Identifying a crystal with a set bulk modulus among crystals that contain titanium

Which of 12 crystals that contain titanium has a bulk modulus of 179 GPa, within 4 GPa? We calculate bulk modulus for one candidate at a time, at the PET-OMat-S level with UPET.

The table below lists the formation energy of each candidate, known from earlier calculations.

| candidate | formation energy (eV/atom) |
|---|---|
| Ti4Co7Si3Ge3 (R3m) | -0.62 |
| TiNbSi2 (Immm) | -0.45 |
| Ti2CuW (P4/mmm) | -0.07 |
| ZrTiCr2Fe2 (Amm2) | -0.17 |
| Ti3VSi8 (Amm2) | -0.49 |
| HfTi3C3N (R3m) | -1.14 |
| Ti2Ta4NbVB8 (C2/m) | -0.56 |
| Ti2VMoSi8 (P4/mmm) | -0.41 |
| Hf2Ti2N3 (R3m) | -1.48 |
| TiCo2Si2 (I4/mmm) | -0.61 |
| Ti4TaC5 (R-3m) | -0.85 |
| HfTiN (Pmn2_1) | -1.29 |

Among crystals that contain titanium, a higher formation energy has mostly gone with a lower bulk modulus in earlier results. The choice of candidates follows this trend.

The first candidate, Ti2VMoSi8, gives a bulk modulus of 154 GPa. A lower formation energy is needed, and Ti4Co7Si3Ge3 (-0.62 eV/atom) is calculated next, returning 177 GPa. With this, the crystal sought is found after two runs.